The question is which biaxial strain in the (001) plane gives CaTiPb2O6 (P4mm) a band gap of 0.502 eV, within a tolerance of 0.002 eV. Each step is a calculation with LDA, carried out in ABINIT 10.8.3. The crystal structures used here had previously been brought to equilibrium with r2SCAN. Runs are available at -0.75, 0, +0.75 and +1.5 % and at no other settings.

To begin with, a run at +0.75 % gives 0.535 eV.

That is too high, but a single run does not reveal which way to go, so a second run follows at 0 %. It gives 0.505 eV.

That moved in the right direction without quite getting there, and a run further on at −0.75 % gives 0.501 eV.

That is within the tolerance, so the search ends there, after three runs.

Interpolation suggests that precisely 0.502 eV corresponds to a setting of about −0.562 %.